To find which of 10 crystals of three elements has an elastic constant C11 of 359.1 GPa within 10.0 GPa, candidates are calculated singly with MACE-MPA-0+D3(BJ) in MACE. For each candidate, the formation energy is known from earlier calculations:

```
candidate         formation energy (eV/atom)
SrZrO3 (P4/mbm)                        −3.47
Al4GaAs5 (I-4)                         −0.40
HfCdCl6 (R3)                           −1.78
MgHgS2 (P3m1)                          −0.85
Mg3SeO6 (R-3)                          −2.19
TiSnS4 (P3m1)                          −0.93
CaMg2As2 (P-3m1)                       −0.97
LuTaO4 (I-4m2)                         −3.46
LuAl3O6 (R3)                           −3.36
Zr3HfO8 (R-3m)                         −3.58
```

Among crystals of three elements, a higher formation energy has mostly gone with a lower elastic constant C11 in earlier results. The search uses this to pick the next candidate.

First, Mg3SeO6 is calculated: 254.2 GPa.

This is too low, so a crystal with a lower formation energy is next: LuTaO4, at −3.46 eV/atom. It gives 344.3 GPa.

With the value too low, the next candidate is Zr3HfO8, with a lower formation energy (−3.58 eV/atom). It yields 363.5 GPa.

This crystal meets the target of 359.1 GPa, so the search stops here.